The question was at which biaxial strain in the (001) plane TaNbO5 (Pm) would have a minimum direct gap of 1.93 eV, to within 0.02 eV. Calculations with PBEsol in VASP were used to answer it. Calculations could be done only for the settings 0, +1, +2 and +3 %, and no values between or beyond these were available.

The first setting tried was 0 %, and the result was 2.40 eV. Since the first run had been at the end of the available settings and its value was too high, the remaining candidates all lay on one side. Running +1 % next gave 2.16 eV.

From a straight line through the two most recent runs, the target lay at about +2.0 %. The next run was made at +2 %, the nearest available setting, and gave 2.04 eV. A linear estimate from the last two runs put the target at about +2.9 %. The closest setting available was +3 %, and the run there gave 1.92 eV. Since this lay within the tolerance, no further runs were needed, and four runs had been made in total.